The search covers 9 crystals of three elements. Sought: a minimum direct gap of 7.3 eV within 0.1 eV, calculated with PBE0@PBE in GPAW 26.7.0, one candidate per run. All structures had been relaxed with PBE+D3(BJ) prior to the calculations. Each candidate's mean atomic mass is already available:

```json
[
  {"candidate": "GaIn3Se4 (Pm)", "mean atomic mass (u)": 91.26},
  {"candidate": "NaHO (P2_1/m)", "mean atomic mass (u)": 13.33},
  {"candidate": "MgSnO2 (P4mm)", "mean atomic mass (u)": 43.75},
  {"candidate": "In2PBr (R3m)", "mean atomic mass (u)": 85.13},
  {"candidate": "AsPF10 (P-1)", "mean atomic mass (u)": 24.66},
  {"candidate": "GaSBr (Pmmn)", "mean atomic mass (u)": 60.56},
  {"candidate": "MgIn2Se4 (I-42d)", "mean atomic mass (u)": 81.40},
  {"candidate": "W4Se7S (Cm)", "mean atomic mass (u)": 110.02},
  {"candidate": "Ga8Se7S (P3m1)", "mean atomic mass (u)": 71.42}
]
```

Guide for the search: in crystals of three elements, earlier results pair a higher mean atomic mass mostly with a smaller minimum direct gap.

The first candidate, W4Se7S, gives 2.3 eV. Since the value is below the target, AsPF10 follows, with its lower mean atomic mass of 24.66 u. It gives 7.3 eV. That matches the target within tolerance. The search ends with this crystal.